Task: find which of 10 crystals that contain zirconium has a transverse speed of sound of 2.79 km/s within 0.07 km/s, calculating the transverse speed of sound with PBEsol in the unnamed plane-wave code for one candidate at a time.

The table lists the volume per atom of every candidate, as known from earlier calculations.

| candidate | structure | volume per atom (Å³) |
|---|---|---|
| Zr5Sn3 | P6_3/mcm | 22.09 |
| ZrRuN2 | P4/mmm | 10.76 |
| K2ZrRuO6 | Fm-3m | 12.64 |
| Zr4AsN3 | Pm-3m | 13.98 |
| Zr6AlSnC2 | Fm-3m | 18.22 |
| ZrSiS | P4/nmm | 16.56 |
| ZrMo3N4 | P-3m1 | 10.28 |
| ZrCo2 | cubic Laves | 13.12 |
| ZrO2 | I4/m | 14.19 |
| Zr3C2 | P-3m1 | 15.28 |

Guide: for crystals that contain zirconium, earlier results show a lower transverse speed of sound mostly where the volume per atom is larger.

First: Zr3C2, giving 3.15 km/s.

Above the target, so a larger volume per atom is needed: ZrSiS, at 16.56 Å³, gives 4.33 km/s.

ZrSiS contradicts the rule of thumb, moving away from the target. The volume per atom is not all that counts, and the search goes on. To come down, the search turns to a larger volume per atom: Zr5Sn3 (volume per atom 22.09 Å³) yields 2.79 km/s.

So this crystal is the one sought.